Question: at which biaxial strain in the (001) plane does the in-plane stress of GaAl3N4 (C2/m) reach -4.2 GPa, within 0.8 GPa? Calculations with PBEsol in VASP are used to answer it. The available settings are restricted to -2, -1, +1 and +2 %.

At +1 %, the first calculation yields 3.9 GPa.

So far the result is too high. It is known that more stretching needs more tensile stress. The next setting is therefore -1 %, and it yields -4.2 GPa. That lies within the tolerance, so no further run is needed. Total: two runs.